Which of 14 films with (110) faces has a minimum direct gap of 0.40 eV, within 0.10 eV? We calculate the minimum direct gap for one candidate at a time with PBE in Quantum ESPRESSO 7.5.

Earlier calculations give the mean nearest-neighbour distance of each candidate:

| candidate | crystal structure | film | mean nearest-neighbour distance (Å) |
|---|---|---|---|
| Ba2YNbO6(110) | Fm-3m | 12.0 Å | 2.17 |
| MgHf2IN3(110) | P4/mmm | 6.7 Å | 2.31 |
| Ba3ZnP2S(110) | P4/mmm | 13.2 Å | 2.72 |
| Na2Se(110) | antifluorite | 9.7 Å | 2.90 |
| AlAs(110) | zinc blende | 8.1 Å | 2.46 |
| KCl(110) | CsCl type | 8.1 Å | 3.28 |
| MgZnO2(110) | P4/mmm | 6.4 Å | 2.13 |
| ZrO2(110) | I4_1/amd | 5.7 Å | 1.97 |
| SiGeO4(110) | C222_1 | 5.1 Å | 1.67 |
| SiO2(110) | rutile | 6.0 Å | 1.71 |
| Na2HgO2(110) | I4/mmm | 7.4 Å | 2.13 |
| YSc2In2N5(110) | I4mm | 9.4 Å | 2.24 |
| CdS(110) | zinc blende | 16.5 Å | 2.53 |
| CaSO4(110) | F-43m | 9.1 Å | 1.59 |

Earlier results for films with (110) faces link the two properties: a larger mean nearest-neighbour distance usually means a smaller minimum direct gap. We use this to choose.

Starting with CaSO4(110), we obtain 4.02 eV. The value is too high. Next comes Ba3ZnP2S(110), whose mean nearest-neighbour distance is larger, at 2.72 Å. It gives 0.48 eV. So Ba3ZnP2S(110) is the answer, with 0.48 eV. In total, two runs were needed.